This section searches 11 crystals of space group P4/mmm for one whose maximum zone-centre phonon frequency without LO shift equals 197 cm⁻¹, allowing a deviation of 20 cm⁻¹. Each candidate is calculated separately in UPET 0.3.1 with PET-MAD-S 1.6. The table below gives the mean atomic mass of the candidates, known before the search begins.

| candidate | mean atomic mass (u) |
|---|---|
| MoTe3O12 | 41.92 |
| Ti2CN | 30.44 |
| MgZn3Bi2S | 95.78 |
| SnPbTe2 | 145.28 |
| InAg2Au | 131.88 |
| TaAl6W | 65.84 |
| La2MgTlAg4 | 117.25 |
| SrAlS2F | 39.54 |
| TiNbAl5W | 57.44 |
| CsCd4As3 | 100.91 |
| SrLi4Se2Br2 | 48.13 |

Among crystals of space group P4/mmm, a higher mean atomic mass has generally been found to accompany a lower maximum zone-centre phonon frequency without LO shift in earlier results. The selection of candidates is guided accordingly. For Ti2CN, the first crystal considered, the maximum zone-centre phonon frequency without LO shift comes out as 574 cm⁻¹. Since the result exceeds the target, the next candidate is chosen with a higher mean atomic mass. This is MgZn3Bi2S, with a mean atomic mass of 95.78 u, and its calculation yields 287 cm⁻¹. A linear estimate from the last two results puts the target near a mean atomic mass of 116.27 u. The closest remaining candidate is La2MgTlAg4 (117.25 u), which yields 166 cm⁻¹. Linear estimation from the two latest results indicates a mean atomic mass of about 111.75 u. Of those remaining, CsCd4As3 (100.91 u) is the nearest, and it gives 183 cm⁻¹. With this result, the crystal sought has been found, the target of 197 cm⁻¹ having been met after four runs.